We want the ionisation energy of GaAlP2 (P-4m2) to come to 5.507 eV, give or take 0.003 eV, and we look for the thickness of a film with (100) faces that does this. Each run is a PBEsol calculation in GPAW. The structures used here had already been relaxed with another method, PBE. Only 5.8, 9.7, 13.6 and 17.5 Å can be chosen as settings for a run.

At 9.7 Å, the starting point, the result is 5.533 eV. That is too high, and from a single run we cannot tell which way to go. A second run at 5.8 Å gives 5.598 eV. Since the result moved away from the target, we try the other side at 13.6 Å, which gives 5.515 eV. We keep going the same way, to 17.5 Å, and obtain 5.508 eV. Since this lies within the tolerance, we stop here.